AlN (P6_3/mmc): setting the volume per atom by biaxial strain in the (10-10) plane

The task is to find the biaxial strain in the (10-10) plane at which the volume per atom of AlN (P6_3/mmc) reaches 9.628 Å³, within 0.020 Å³. We answer this with r2SCAN calculations in the unnamed code. The available settings are -1.5, -0.75, 0, +0.75 and +1.5 %. Nothing in between can be computed.

The first run, at 0 %, gives 9.709 Å³.

A value that is too high has to be corrected, and because stretching a crystal usually gives it more volume, the correction means going to -1.5 %. That run gives 9.548 Å³.

From the last two runs, a linear estimate puts the target at roughly -0.75 %. We run at -0.75 %, as close as we can get, and obtain 9.629 Å³.

The result lies within the tolerance, which completes the search.